### Matching a chosen gap between filled and empty levels among point defects in crystals that contain strontium: a worked exercise

Exercise: search 9 point defects in crystals that contain strontium for a gap between filled and empty levels of 2.89 eV. The tolerance is 0.10 eV. We calculate one candidate at a time with PBEsol in Quantum ESPRESSO 7.5. For each candidate, the distance to the site's neighbours is known from earlier work. We list them here.

| candidate | crystal structure | defect | mean distance to neighbours (Å) |
|---|---|---|---|
| SrCl2 | Pnnm | Br-doped, cell of 24 atoms | 3.0011 |
| SrCdF4 | R-3m | Ag-doped, cell of 24 atoms | 2.4056 |
| BaSrTi2O6 | I4mm | N-doped, cell of 30 atoms | 1.9410 |
| Sr2ZrHfO6 | I4/m | La-doped, cell of 30 atoms | 2.6798 |
| Ba3SrNb2O9 | P-3m1 | Ca-doped, cell of 30 atoms | 2.8759 |
| Sr2TaAlO6 | Fm-3m | 16.7% S | 2.5304 |
| SrTiO3 | cubic perovskite | Pb-doped, cell of 35 atoms | 2.7773 |
| Sr3ZrTi2O9 | P-3m1 | Nb-doped, cell of 45 atoms | 1.9717 |
| Sr3Ti2O7 | I4/mmm | Ca-doped, cell of 48 atoms | 2.7261 |

We can use a trend found in earlier results for point defects in crystals that contain strontium. In these crystals, the gap between filled and empty levels is mostly larger where the distance to the site's neighbours is larger. That guides our choice.

First we take Pb-doped SrTiO3. Its gap between filled and empty levels is 1.88 eV. The result falls short of the target. The next candidate should have a larger distance to the site's neighbours. We take Br-doped SrCl2, whose distance to the site's neighbours is 3.0011 Å, and obtain 5.05 eV. From the last two points, a straight line predicts a distance to the site's neighbours of roughly 2.8486 Å. The nearest remaining crystal is Ca-doped Ba3SrNb2O9, with 2.8759 Å. It yields 2.93 eV. This lies within the tolerance. The search therefore stops at this crystal.